At which pressure does the lattice parameter a of BaZrO3 (cubic perovskite) hit 4.209 Å, within 0.002 Å? We find out by running PET-OMat-S calculations in UPET 0.3.1. Keep in mind that the calculations can only be done at 0, 1.5, 3 and 4.5 GPa.

The first run, at 0 GPa, gives 4.235 Å. So far the result is too high. We know that pressure usually shortens the lattice parameters, so that points to 1.5 GPa as the next setting. It gives 4.221 Å. The straight line through the two most recent runs hits the target around 2.8 GPa. At 3 GPa, the nearest available setting, we get 4.208 Å. Good enough: it is inside the tolerance band around 4.209 Å, so no further runs are needed.